**Locating a target in-plane stress for Ba3Cd2As4 (C2/m) by scanning the biaxial strain in the (100) plane**

At which biaxial strain in the (100) plane does Ba3Cd2As4 (C2/m) attain an in-plane stress of 0.346 GPa, within 0.040 GPa? CHGNet 0.3.0+D3(BJ) calculations in the chgnet package address this. Runs are available at -1, -0.5, +0.5 and +1 % and at no intermediate values.

A first calculation at +0.5 % returns 0.189 GPa. Because more stretching needs more tensile stress, a result that is too low points to +1 % as the next setting. This run gives 0.361 GPa.

This lies within the tolerance of the target, so the search ends after two runs. An interpolation between the runs places the exact value of 0.346 GPa near +0.956 %.